## Finding a crystal with a chosen Debye temperature among crystals of space group P4/mmm

Which of 12 crystals of space group P4/mmm has a Debye temperature of 448.4 K, within 9.0 K? To answer this, the Debye temperature is calculated for one candidate at a time with MACE-MPA-0 in MACE.

Earlier calculations provide the volume per atom of every candidate, as listed in the following table.

| candidate | volume per atom (Å³) |
|---|---|
| La2ScInO6 | 14.02 |
| Y3Zn2Au | 23.14 |
| MgHfAl2O6 | 9.71 |
| ZrCrRu2 | 15.51 |
| LiAgO | 12.34 |
| AgRu3 | 14.81 |
| HfAlNi6 | 12.13 |
| Ba4Sn5PbO15 | 14.52 |
| NiAgPt2 | 14.96 |
| Na2ClF | 19.14 |
| MnFeCo2 | 11.73 |
| SrNb2SnO6 | 13.70 |

Earlier results for crystals of space group P4/mmm show that those with a larger volume per atom mostly have a lower Debye temperature. This trend, which holds for crystals of space group P4/mmm, guides the choice of candidates.

Beginning with AgRu3, the result is 373.8 K. The value is too low. A crystal with a smaller volume per atom is taken next, HfAlNi6 (12.13 Å³), and gives 444.9 K. This crystal matches the target within the tolerance and is the one sought.